Tuning the lattice parameter b of CF4 (C2/c) by pressure

We seek the pressure that brings the lattice parameter b of CF4 (C2/c) to 4.148 Å. The tolerance is 0.030 Å. Calculations use r2SCAN+D4 in the unnamed code. Calculations are available only at 0, 1, 2, 3 and 4 GPa.

The first run, at 2 GPa, gives 3.973 Å. So far the value is too low. The next setting is 0 GPa, chosen because pressure usually shortens the lattice parameters. It gives 4.207 Å.

The target lies between the results at 0 GPa and 2 GPa. The next run, at 1 GPa, gives 4.060 Å. No setting meets the tolerance. The target of 4.148 Å lies between the results for 0 GPa and 1 GPa, two neighbouring settings. The closer one is 0 GPa, with 4.207 Å. A straight line between the two results reaches the target near 0.4 GPa.